This section determines the strain along [100] under uniaxial stress that brings the mean nearest-neighbour distance of ReMoO6 (P4mm) to 1.8623 Å within 0.0010 Å. The calculations use PET-OMat-S in UPET 0.3.1. We can run the calculation only at 0, +1, +2 and +3 %.

We start the search at 0 %, which gives 1.8377 Å. So far the value is too low. Given that stretching a crystal usually moves its atoms apart, the search turns to +2 %, where the calculation yields 1.8545 Å. A straight line through the last two runs reaches the target at about +2.9 %. The nearest available setting is +3 %, and it gives 1.8625 Å. The result is close enough to the target of 1.8623 Å, so no further run is needed.